# Screening crystals that contain indium for a specified Young's modulus

The search covers 13 crystals that contain indium, of which one with a Young's modulus of 52.1 GPa, to within 5.0 GPa, is required. Each candidate is calculated individually with SevenNet-0 in SevenNet 0.13.0.

The table below lists the formation energy of each candidate, taken from earlier calculations.

```
candidate      structure  formation energy (eV/atom)
Ga3InSb2P2           R3m                       -0.20
Sc3InO6               R3                       -3.06
GaInBAs3            P3m1                        0.05
TiGaInAs3           P3m1                       -0.30
AlInB4As2P4        P-4m2                       -0.14
Al2In2SbAs2P        Pmm2                       -0.30
InBi2             P6/mmm                        0.01
ScZnInO4             R3m                       -2.22
AlGaIn3P5            R3m                       -0.32
AlInCdO4            Imma                       -1.94
GaInAsP       I2_12_12_1                       -0.29
Y3InN4              R-3m                       -1.23
ZnIn4SiN6             Cm                       -0.19
```

Among crystals that contain indium, a higher formation energy has in earlier results mostly gone together with a lower Young's modulus. The search draws on this tendency.

For GaInAsP, the first candidate, the calculation yields 66.1 GPa.

Since the value exceeds the target, the next candidate should have a higher formation energy. The choice falls on InBi2 (0.01 eV/atom), which gives 10.1 GPa.

A straight line through the preceding two results meets the target at a formation energy of approximately -0.22 eV/atom. The candidate closest to this is Ga3InSb2P2, with -0.20 eV/atom, and it yields 50.1 GPa.

This crystal is therefore the one sought, and the search ends.